# Searching crystals that contain indium for a target maximum zone-centre phonon frequency without LO shift

Among 13 crystals that contain indium, one with a maximum zone-centre phonon frequency without LO shift of 259.89 cm⁻¹ is sought. The tolerance is 10.00 cm⁻¹. Candidates are calculated one after the other with MACE-MPA-0 in MACE 0.3.16. The mean atomic mass of every candidate is already known. It is listed below.

| candidate | structure | mean atomic mass (u) |
|---|---|---|
| In4AsN3 | P-43m | 72 |
| KSrIn3P4 | P-43m | 66 |
| In4AuPt | R-3m | 142 |
| ZrZn2In | P4/mmm | 84 |
| ScIn2N3 | P-3m1 | 53 |
| Cs2LiInI6 | P4/mmm | 115 |
| In4Se2SCl | Cm | 86 |
| K2GaInS4 | I-4 | 49 |
| Ga3In4As5P2 | R3m | 79 |
| InAg | CsCl type | 111 |
| In2Ni3Au | P6/mmm | 100 |
| Mn2AlInCo4 | R-3m | 61 |
| In3Ni4Ag3 | P2/m | 90 |

The candidates are crystals that contain indium. For such crystals that contain indium, earlier results link a higher mean atomic mass with a lower maximum zone-centre phonon frequency without LO shift in most cases. The choice relies on this link.

Cs2LiInI6 is calculated first. Its maximum zone-centre phonon frequency without LO shift is 166.25 cm⁻¹.

The result is below the target. So a crystal with a lower mean atomic mass comes next: In2Ni3Au, at 100 u. It yields 222.19 cm⁻¹.

A straight line through the last two results puts the target at a mean atomic mass of about 90 u. Of the remaining candidates, In3Ni4Ag3 comes nearest, at 90 u. It gives 207.76 cm⁻¹.

With In3Ni4Ag3, the result drifted away from the target. So the mean atomic mass is only a rough guide. The search goes on. Since the value is too low, the next candidate should have a lower mean atomic mass. That is Ga3In4As5P2, at 79 u, and it yields 321.42 cm⁻¹.

The result is too high. Next comes In4Se2SCl, with a higher mean atomic mass of 86 u. Its value is 265.70 cm⁻¹.

This crystal is the one sought. The search ends.